We want the share of Sc replaced by Al at which ScN (rock salt) has a bulk modulus of 218.9 GPa. A deviation of up to 3.0 GPa is acceptable. The calculations use RPBE in VASP. The calculations are limited to the settings 0, 25, 50, 75 and 100 %.

At 100 %, the calculation gives 242.7 GPa. The first setting lies at the end of the range. Its value is too high. So the search continues on the one side that is left, with 50 %. This gives 202.0 GPa. A straight line through the last two runs reaches the target at about 71 %. The nearest available setting is 75 %. It gives 218.3 GPa. The result agrees with the target 218.9 GPa within the tolerance. We stop after three runs.

The table below lists all runs described above. They appear in the order in which they were made.

\begin{tabular}{lr}
\hline
share replaced (\%) & bulk modulus (GPa) \\
\hline
100 & 242.7 \\
50 & 202.0 \\
75 & 218.3 \\
\hline
\end{tabular}